Finding the biaxial strain in the (10-10) plane that gives ZrMoN2 (P-6m2) a target strain normal to the plane

We search for the biaxial strain in the (10-10) plane that brings the strain normal to the plane of ZrMoN2 (P-6m2) to 2.637 % ± 0.300 %. All runs use SevenNet-0 in SevenNet. The available settings are -2, -1, +1 and +2 %. No other settings can be run.

A first calculation at +1 % yields -1.276 %. The current result is too low. It is known that a crystal that is stretched in a plane usually gets thinner across it. This points to -2 %, which gives 2.844 %.

This is within the tolerance, so the search ends. An interpolation between runs puts the exact value of 2.637 % at about -1.85 %.